At which share of Na replaced by Li does the density of Na3Sb (P6_3/mmc) reach 3.01 g/cm³, within 0.02 g/cm³? Calculations with PET-OMAD-S in UPET answer this. Runs are possible only at 0, 33.3, 50, 83.3 and 100 %.

The search begins with a run at 33.3 %, which gives 2.81 g/cm³. The value is below the target. The direction is not yet known, so a second run follows at 0 %. It gives 2.74 g/cm³.

Wrong direction. The next run goes to the other side, at 50 %, and yields 2.84 g/cm³. The last step went the right way but not far enough. The next run goes further, to 83.3 %. It gives 3.00 g/cm³. That is within the tolerance. The search ends at 83.3 %, with 3.00 g/cm³, after four runs.

Here are the runs described above, listed in the order made.

```
share replaced (%)  density (g/cm³)
33.3                           2.81
0                              2.74
50                             2.84
83.3                           3.00
```